Among 14 crystals of space group P3m1 that contain oxygen, the one with a band gap of 5.449 eV, within 0.200 eV, is sought. Candidates are calculated one after another with revTPSS, using VASP. The crystal structures were relaxed beforehand with PBEsol, a different method from the one used for these values. For each candidate, the mean atomic mass is known in advance. The values are:

| candidate | mean atomic mass (u) |
|---|---|
| MgCd3O4 | 53 |
| Nb6WC2O5 | 60 |
| Si3SnO8 | 28 |
| ZrSi3O8 | 25 |
| Ti3GeO8 | 29 |
| LaScO3 | 46 |
| MgZn2Cd3O6 | 49 |
| LaLuO3 | 72 |
| TiSi3O8 | 22 |
| Si3GeO8 | 24 |
| Si3CO8 | 19 |
| LaInO3 | 60 |
| MgZnO2 | 30 |
| ZnCdO2 | 52 |

Previous results for crystals of space group P3m1 that contain oxygen show mean atomic mass and band gap varying in opposite directions in most cases, those with a higher mean atomic mass having a smaller band gap. This was used to direct the search. The first candidate is TiSi3O8, with a calculated band gap of 4.440 eV. This result is too low, so a crystal with a lower mean atomic mass is taken next: Si3CO8, with 19 u. It gives 5.321 eV. As the result lies within the tolerance, the search ended with this crystal.